I went looking among 9 crystals of space group C2/m for one with a band gap of 0.892 eV (tolerance 0.080 eV), running VASP 6.6.1 with GAM on one candidate after another.

I already had the mean atomic mass for all of them:

| candidate | mean atomic mass (u) |
|---|---|
| PdPt3Si8 | 76.36 |
| Sc2Se3 | 65.37 |
| AlWO4 | 45.80 |
| Mg6Se5S | 47.73 |
| Sc2O3 | 27.58 |
| In2Ge2O7 | 44.26 |
| Ca2Mg4TeS5 | 38.77 |
| Ni3Sn4 | 92.99 |
| Sc2S3 | 37.22 |

The choice was guided by earlier results on crystals of space group C2/m: those with a higher mean atomic mass mostly have a smaller band gap. First up was Sc2O3, at 3.792 eV. That was too high. I tried PdPt3Si8 next, with a mean atomic mass of 76.36 u, which is higher, and found 0.000 eV. The last two points, on a straight line, suggest a mean atomic mass of about 64.89 u. Among those left, Sc2Se3 is nearest with 65.37 u. It came out at 0.887 eV. So this one fits, and I did not need to look further.